Using PBE in the unnamed plane-wave code, we search for the biaxial strain in the (111) plane that gives Al3In (Cu3Au type) a strain normal to the plane of -1.9 %, within a tolerance of 0.2 %. Calculations can be done at -1.5, -0.75, +0.75 and +1.5 % and at no other settings.

Our first calculation is at -1.5 %, and it gives 1.3 %. We are too high at the moment. Recall that a crystal that is stretched in a plane usually gets thinner across it. Following that, we try -0.75 % next, which gives 0.8 %. Closer, but short of the target, so the next run is at +1.5 %, a bit further. Result: -1.9 %. This is within the tolerance, and no further runs are needed.